Among 8 films with (110) faces that contain phosphorus, one is sought whose electron affinity equals 3.9 eV to within 0.1 eV. Candidates are calculated one by one with r2SCAN in VASP 6.6.1. Relaxation of the structures was done separately, with PBE, before the present calculations.

The table lists the band gap of each candidate, taken from earlier calculations.

```json
[
  {"candidate": "AlP(110)", "crystal structure": "zinc blende", "film": "7.8 Å", "band gap (eV)": 1.79},
  {"candidate": "InP(110)", "crystal structure": "zinc blende", "film": "8.4 Å", "band gap (eV)": 1.55},
  {"candidate": "LiPN2(110)", "crystal structure": "I-42d", "film": "9.7 Å", "band gap (eV)": 3.35},
  {"candidate": "GaP(110)", "crystal structure": "zinc blende", "film": "5.8 Å", "band gap (eV)": 0.73},
  {"candidate": "B2SbP(110)", "crystal structure": "–", "film": "8 Å, P at the surface", "band gap (eV)": 0.31},
  {"candidate": "Ga2SbP(110)", "crystal structure": "–", "film": "9 Å, P at the surface", "band gap (eV)": 0.52},
  {"candidate": "In2SbP(110)", "crystal structure": "–", "film": "9 Å, P at the surface", "band gap (eV)": 0.66},
  {"candidate": "Ge6P2N4O3(110)", "crystal structure": "–", "film": "9 Å, P at the surface", "band gap (eV)": 0.72}
]
```

Earlier results for films with (110) faces that contain phosphorus show that those with a larger band gap mostly have a smaller electron affinity. This guides the choice. Starting with Ga2SbP(110), the result is 4.5 eV. The value lies above the target. Next comes InP(110), which has a larger band gap, namely 1.55 eV, and gives 3.9 eV. The search is complete. This crystal is the one that was looked for.